The aim is to find the pressure at which ReSeS (P6_3mc) has a lattice parameter a of 3.1027 Å, within 0.0020 Å. The lattice parameter a is calculated with PBE+D3(BJ) in GPAW 26.7.0. The available settings are limited to 0, 1, 2, 3 and 4 GPa.

We start at 0 GPa, which gives 3.1258 Å. So far the value is too high. The next setting, 1 GPa, is chosen on the side indicated by the fact that pressure usually shortens the lattice parameters, and it gives 3.1139 Å. A straight line through the two latest runs meets the target at roughly 1.9 GPa. The next run is therefore at 2 GPa, the nearest available setting, giving 3.1021 Å. With this result inside the tolerance, the search is complete after three runs.